The goal: among 15 crystals that contain tantalum, find a mean nearest-neighbour distance of 2.600 Å. Within 0.030 Å is fine. The mean nearest-neighbour distance comes from PBE, run in GPAW, candidate by candidate.

We don't have to calculate the mean atomic mass. It's already known for every candidate:

```
candidate   structure  mean atomic mass (u)
K4TaSbO6           P3                    46
TiTaCu2          Pmm2                    89
HfTa2Nb4N7       C2/m                    72
TaAl2Pt        I4/mmm                   107
TaC         rock salt                    96
TaWMoP3            R3                    92
Ti2TaNbN4        P2/m                    53
TaNb5C5            Cm                    64
TaNbGaCo3       P-6m2                    87
TaSi5C6          P3m1                    33
TaNb        CsCl type                   137
Ta2MoC3        I4/mmm                    82
TaCu3Te2S2       Cmm2                    86
TaVMo            P3m1                   109
TaSi             Cmmm                   105
```

Earlier results for crystals that contain tantalum show a pattern. Those with a higher mean atomic mass mostly have a larger mean nearest-neighbour distance. We use that to pick the next candidate.

1. For TaCu3Te2S2, the mean nearest-neighbour distance is 2.417 Å. That's our starting point.
2. Below target. Next is TaSi, whose mean atomic mass is higher, at 105 u. We get 2.600 Å.

This crystal fits. The search ends here.